# Finding a crystal with a set electron affinity among films that contain arsenic

This brief looks among 13 films that contain arsenic for one with an electron affinity of 3.49 eV, with a tolerance of 0.05 eV. Runs use PBE+D3(BJ) in CP2K 2026.2, one candidate at a time. The crystal structures were relaxed beforehand with PBEsol. The table below lists the band gap of every candidate, taken from earlier calculations.

```json
[
  {"candidate": "Mg2As2O7(110)", "crystal structure": "C2/m", "film": "10.2 Å", "band gap (eV)": 3.2},
  {"candidate": "GaIn2As3(100)", "crystal structure": "I-4m2", "film": "4.2 Å", "band gap (eV)": 1.1},
  {"candidate": "In5As2P3(100)", "crystal structure": "I-4m2", "film": "4.2 Å", "band gap (eV)": 1.7},
  {"candidate": "In5Sb2As3(11-20)", "crystal structure": "R3m", "film": "8.9 Å", "band gap (eV)": 0.8},
  {"candidate": "Sr3As4(010)", "crystal structure": "Fdd2", "film": "4.4 Å", "band gap (eV)": 1.1},
  {"candidate": "Ga2InAs3(110)", "crystal structure": "Cmc2_1", "film": "4.0 Å", "band gap (eV)": 1.9},
  {"candidate": "AlGa4AsP4(100)", "crystal structure": "Imm2", "film": "3.9 Å", "band gap (eV)": 1.8},
  {"candidate": "Cd2AsCl(11-20)", "crystal structure": "R3m", "film": "4.4 Å", "band gap (eV)": 2.0},
  {"candidate": "Mg2AsI(11-20)", "crystal structure": "R3m", "film": "11.0 Å", "band gap (eV)": 1.3},
  {"candidate": "BAs(110)", "crystal structure": "zinc blende", "film": "16.9 Å", "band gap (eV)": 0.3},
  {"candidate": "Al2In3Sb4As(11-20)", "crystal structure": "R3m", "film": "4.4 Å", "band gap (eV)": 1.3},
  {"candidate": "Ga3In2As4P(100)", "crystal structure": "I-4m2", "film": "8.2 Å", "band gap (eV)": 1.0},
  {"candidate": "AlGa2As3(010)", "crystal structure": "Imm2", "film": "6.0 Å", "band gap (eV)": 0.2}
]
```

Guide for the choice: in earlier results for films that contain arsenic, crystals with a larger band gap have mostly had a smaller electron affinity.

My first run is for In5As2P3(100). The electron affinity is 3.65 eV. Above the target, so the next candidate should have a larger band gap. AlGa4AsP4(100), at 1.8 eV, gives 3.83 eV. Contrary to the rule of thumb, the result for AlGa4AsP4(100) drifted away from the target. The band gap is not the only factor. With the result too high, Cd2AsCl(11-20) follows, having a larger band gap of 2.0 eV. It gives 3.50 eV. This crystal meets the target, which ends the search after three runs.